### Tuning the band gap of H4C8N (P-1) by pressure

At what pressure does H4C8N (P-1) attain a band gap of 1.97 eV, to within 0.01 eV? Calculations with r2SCANh in VASP are used to answer this. The crystal structures used in these calculations had previously been relaxed with HSE06+D3. Within this study, a crystal can be evaluated at 0, 0.5, 1, 1.5 and 2 GPa only.

At 0 GPa, the initial calculation yields 2.15 eV. The initial calculation was made at an extreme setting and produced a value above the target. This leaves only settings on one side, and the search proceeds to 0.5 GPa, for which the result is 2.08 eV. According to a linear estimate based on the last two runs, the target should be met at about 1.29 GPa. At 1.5 GPa, the nearest setting that can be used, the result is 1.98 eV. With 1.98 eV at 1.5 GPa, the target of 1.97 eV is met. The search required three runs.

The complete set of runs, arranged in the order in which they were made, is given in the table below.

| pressure (GPa) | band gap (eV) |
|---|---|
| 0 | 2.15 |
| 0.5 | 2.08 |
| 1.5 | 1.98 |